The question for Sn (diamond) is this: at which pressure does its lattice parameter a come to 6.437 Å, within 0.010 Å? Calculations with PBEsol in GPAW will tell us. We should keep in mind that runs are possible only at 0, 2, 4 and 6 GPa.

Our first run is made at 0 GPa and returns 6.523 Å.

We know that pressure usually shortens the lattice parameters. With the current value too high, this points us toward 4 GPa, and the run there gives 6.355 Å.

If we draw a straight line through the last two results, it meets the target at roughly 2.0 GPa. We therefore run at 2 GPa, the closest setting available, and obtain 6.430 Å.

Since this is within the tolerance of the target, the search ends at this point.

All of the runs described above appear in the table below, which keeps them in the order in which they were made.

| pressure (GPa) | a (Å) |
|---|---|
| 0 | 6.523 |
| 4 | 6.355 |
| 2 | 6.430 |